Which of 14 indium-doped crystals has a maximum gap near the Fermi level of 2.458 eV, to within 0.100 eV? Calculations with PBE in CP2K, one candidate at a time, answer this.

The distance to the site's neighbours of each candidate is already known from earlier calculations and is listed below.

\begin{tabular}{lrrr}
\hline
candidate & crystal structure & defect & mean distance to neighbours (Å) \\
\hline
Si3Ge3N8 & Pm & In-doped, cell of 28 atoms & 2.0474 \\
ZnHg2Te3 & C2 & In-doped, cell of 24 atoms & 2.9401 \\
Cd2TeSe & P-4m2 & In-doped, cell of 32 atoms & 2.8541 \\
SnS2 & Fd-3m & In-doped, cell of 24 atoms & 2.6634 \\
GeO2 & P4\_2/mnm & In-doped, cell of 24 atoms & 2.1124 \\
KLaTi2O6 & Amm2 & In-doped, cell of 30 atoms & 2.1654 \\
CdF2 & fluorite & In-doped, cell of 24 atoms & 2.2900 \\
YF3 & ReO3 type & In-doped, cell of 32 atoms & 2.1378 \\
Si2Ge & P3m1 & In-doped, cell of 24 atoms & 2.5560 \\
YGa3N4 & P3m1 & In-doped, cell of 32 atoms & 2.1812 \\
MgZnO2 & P4/mmm & In-doped, +3\% biaxial strain in the (001) plane, cell of 32 atoms & 2.2354 \\
Si3Ge & Pmm2 & In-doped, +1\% biaxial strain in the (100) plane, cell of 32 atoms & 2.5523 \\
SnO2 & Pa-3 & In-doped, cell of 24 atoms & 2.2043 \\
AlAs & zinc blende & In-doped, cell of 54 atoms & 2.6289 \\
\hline
\end{tabular}

For indium-doped crystals, previous results suggest that the maximum gap near the Fermi level is usually smaller when the distance to the site's neighbours is larger. This steers the search.

For In-doped SnS2, the first candidate, the calculated maximum gap near the Fermi level is 0.980 eV. The value falls short of the target, which points to a smaller distance to the site's neighbours. The next candidate is In-doped CdF2, with 2.2900 Å, giving 2.523 eV. That makes this the crystal we were after, and the search is complete.